Target bulk modulus: candidates from crystals of four elements

The question is which of 10 crystals of four elements has a bulk modulus of 167.06 GPa, to within 8.00 GPa. The bulk modulus is calculated for one candidate at a time with PET-OMAD-S in UPET. Values of mean nearest-neighbour distance already calculated for the candidates:

```
candidate           mean nearest-neighbour distance (Å)
Sc2TaNbN4 (P-6m2)                                 2.192
Hf2Ta3V3C8 (Pm)                                   2.121
K2TaAsO6 (Fm-3m)                                  2.059
InCuAu2Sb (P3m1)                                  2.705
Cs2TaBiS6 (Fm-3m)                                 2.686
Li4In2CdPd (R3m)                                  2.729
ZnSn2Pb3Te6 (C2/m)                                3.039
ZrTa3Si2Ge2 (Fmmm)                                2.627
Al2InAs2P (P3m1)                                  2.437
ScHfNi4Si4 (Cmmm)                                 2.373
```

The choice is steered by earlier results for crystals of four elements, in which mean nearest-neighbour distance and bulk modulus mostly move in opposite directions, a larger mean nearest-neighbour distance going with a lower bulk modulus.

We begin with InCuAu2Sb. Its bulk modulus is calculated as 92.35 GPa. Since that is too low, Al2InAs2P is run next for its smaller mean nearest-neighbour distance (2.437 Å). It gives 65.49 GPa. With Al2InAs2P the value moved away from the target rather than towards it, which shows that mean nearest-neighbour distance is not the whole story. The search continues. As the result is below the target, the next candidate should have a smaller mean nearest-neighbour distance. K2TaAsO6, at 2.059 Å, comes out at 185.46 GPa. Linear estimate from the last two results: a mean nearest-neighbour distance of about 2.117 Å. The closest remaining candidate is Hf2Ta3V3C8, at 2.121 Å, which gives 265.68 GPa. The rule of thumb fails for Hf2Ta3V3C8, whose result is further off than before. So more than mean nearest-neighbour distance is at work here. Carrying on. As the result is above the target, the next candidate should have a larger mean nearest-neighbour distance. ScHfNi4Si4, at 2.373 Å, comes out at 162.34 GPa. This is the crystal we were looking for, so the search stops here.